**Searching among crystals that contain tin for a chosen shear modulus**

The task is to find, among 8 crystals that contain tin, one with a shear modulus of 41.2 GPa, give or take 2.0 GPa. Candidates are calculated one by one with PBE in VASP 6.6.1.

Here are the candidates alongside their formation energy, as found in earlier calculations.

| candidate | formation energy (eV/atom) |
|---|---|
| SrCaSn2O6 (P4/mmm) | -2.12 |
| SnSiO4 (Pnc2) | -2.00 |
| Rb2SnBr6 (Fm-3m) | -1.31 |
| GeSn4C3 (P-43m) | 0.79 |
| Hf2SiSnO8 (P2) | -2.76 |
| SnPb3Se2S2 (Pmmm) | -0.50 |
| Si3SnO8 (P2/m) | -2.26 |
| Sn2TeS (P4/mmm) | -0.26 |

Looking at earlier results for crystals that contain tin, a higher formation energy generally comes with a lower shear modulus. This trend, limited to crystals that contain tin, shapes the search. First up is Rb2SnBr6: its shear modulus comes out at 4.7 GPa. The result falls short, pointing to a crystal with a lower formation energy. We take Si3SnO8, at -2.26 eV/atom, and obtain 152.9 GPa. To bring the value down, the next choice has a higher formation energy: SnSiO4, at -2.00 eV/atom, giving 41.9 GPa. This crystal is the one the search set out to find.